Calculations with LDA in SIESTA 5.4.2 were used to find at which shear strain between [0001] and [11-20] the minimum direct gap of ZnSiN2 (R-3m) came to 2.584 eV, within 0.030 eV. The available settings were limited to 0, +1.8, +3.6 and +5.4 %, and no runs were made at other values.

A first calculation at +5.4 % yielded 2.411 eV.

At the outermost setting, the first run had returned a value below the target. The search continued on the one remaining side with +3.6 %, which gave 2.581 eV. This met the tolerance, and the search stopped after two runs.